We search among 9 crystals that contain phosphorus for one with a minimum direct gap of 0.6 eV within 0.1 eV, computing one candidate after the other with LAK in VASP.

The table below lists the known mean atomic mass of each candidate.

```
candidate	structure	mean atomic mass (u)
LaP	rock salt	84.94
GaInP2	P-4m2	61.62
AlInP2	Pmn2_1	50.94
SrPbPBr	Pmm2	101.42
AlGaIn2AsP3	Amm2	61.77
In3As2P	I-4m2	87.55
B2SbP	R3m	43.59
BP	zinc blende	20.89
GaP	wurtzite	50.35
```

Earlier results on crystals that contain phosphorus guide the search. In that group, crystals whose mean atomic mass is higher mostly have a smaller minimum direct gap.

AlInP2 comes first. Its minimum direct gap is 2.2 eV. Since the value is too high, we choose In3As2P, with a higher mean atomic mass of 87.55 u, and obtain 0.6 eV. This meets the target 0.6 eV, so this crystal is the one we look for. The search ends after two runs.